Among 11 crystals that contain molybdenum, which has a Fermi velocity of 7.14 ×10⁵ m/s, within 0.20 ×10⁵ m/s? We calculate the Fermi velocity for one candidate after another with PBE in Elk. These calculations start from structures relaxed with PBEsol. The mean atomic mass is already known for each candidate:

<table>
<tr><th>candidate</th><th>mean atomic mass (u)</th></tr>
<tr><td>WMo2 (Fmmm)</td><td>125</td></tr>
<tr><td>TiCu2Mo (P4mm)</td><td>68</td></tr>
<tr><td>CoMo2 (fluorite)</td><td>84</td></tr>
<tr><td>NbMo3 (P2/m)</td><td>95</td></tr>
<tr><td>W3Mo (Fm-3m)</td><td>162</td></tr>
<tr><td>Al2Mo (I4/mmm)</td><td>50</td></tr>
<tr><td>MoAs (NiAs type)</td><td>85</td></tr>
<tr><td>WMoC2 (P3m1)</td><td>76</td></tr>
<tr><td>WMo (CsCl type)</td><td>140</td></tr>
<tr><td>AgMo (R-3m)</td><td>102</td></tr>
<tr><td>NbMoSi (P3m1)</td><td>72</td></tr>
</table>

The choice is guided by a trend seen in earlier results for crystals that contain molybdenum: a higher mean atomic mass mostly comes with a higher Fermi velocity.

The first candidate is Al2Mo. Its Fermi velocity comes out as 3.08 ×10⁵ m/s. The result falls short of the target. We therefore choose WMo2, whose mean atomic mass is higher (125 u), and obtain 7.31 ×10⁵ m/s. Since this agrees with the target 7.14 ×10⁵ m/s, the crystal sought has been found.